## Search among crystals that contain copper for a given maximum zone-centre phonon frequency without LO shift

We screen 13 crystals that contain copper for a maximum zone-centre phonon frequency without LO shift of 220.3 cm⁻¹, within 10.0 cm⁻¹, calculating one candidate after another with r2SCAN in the unnamed plane-wave code.

The mean nearest-neighbour distance of each candidate is known from earlier calculations:

| candidate | structure | mean nearest-neighbour distance (Å) |
|---|---|---|
| La2CuAg | P4/mmm | 3.19 |
| Cu2SnTe3 | Imm2 | 2.61 |
| Cu2GeTe3 | Imm2 | 2.57 |
| CuIr2W | P4/mmm | 2.65 |
| TiAl2Cu | P3m1 | 2.67 |
| InNi2Cu | I4/mmm | 2.59 |
| CaCu2P2 | I4/mmm | 2.48 |
| Cu2Ir | CdI2 type | 2.55 |
| Li2CuO2 | Immm | 1.94 |
| HfZnCu2Se4 | I-42m | 2.44 |
| Cu2ZnSnS4 | P-42m | 2.32 |
| CuAu2PS4 | I-4 | 2.22 |
| RbCuSe | half-Heusler | 3.05 |

Earlier results for crystals that contain copper show that those with a larger mean nearest-neighbour distance mostly have a lower maximum zone-centre phonon frequency without LO shift, which guides the choice. First, Cu2Ir is calculated: 251.5 cm⁻¹. The result is too high. Next is Cu2SnTe3, whose mean nearest-neighbour distance is larger (2.61 Å), giving 184.7 cm⁻¹. The value is below the target. A candidate with a smaller mean nearest-neighbour distance, Cu2GeTe3 at 2.57 Å, gives 219.6 cm⁻¹. With the target of 220.3 cm⁻¹ met within tolerance, this crystal ends the search. In total, three runs were made.